At which biaxial strain in the (001) plane does SiC2N4 (Pn-3m) reach a volume per atom of 21.34 Å³, within 0.02 Å³? We answer this with vdW-DF2 calculations in VASP 6.6.1. Runs can only be done at 0, +1, +2 and +3 %.

At 0 %, the first result is 21.38 Å³. Starting from an extreme setting left just one direction open once the first value proved too high. Next in line is +2 %, which yields 21.20 Å³. The target lies between the results at 0 % and +2 %, so the next run is at +1 %. It gives 21.33 Å³. With 21.33 Å³ at +1 %, the target of 21.34 Å³ is met after three runs. An interpolation between runs gives about +0.80 % for exactly 21.34 Å³.

Below is every run from this study, in chronological order.

\begin{tabular}{lr}
\hline
strain (\%) & volume per atom (Å³) \\
\hline
0 & 21.38 \\
2 & 21.20 \\
1 & 21.33 \\
\hline
\end{tabular}